The aim here is to find the biaxial strain in the (0001) plane at which BN (P6_3/mmc) has a band gap of 4.56 eV to within 0.03 eV. We address this with HSE06@PBE in GPAW. Before the calculations reported here, each structure was relaxed with rev-vdW-DF2. Runs are available at -3, -1.5, 0, +1.5 and +3 % and at no other settings.

At 0 %, the starting point, the result is 4.81 eV.

This is too high, and a single run does not tell us which way to go, so we made a second run at −1.5 %. It gives 4.94 eV.

The linear estimate based on the last two runs is about +2.9 %. Running at +3 %, the nearest setting on offer, gives 4.56 eV.

This is within the tolerance of the target value, so the search ends here after three runs.

The table below lists all of the runs described above, in the order in which they were carried out.

| strain (%) | band gap (eV) |
|---|---|
| 0 | 4.81 |
| −1.5 | 4.94 |
| 3 | 4.56 |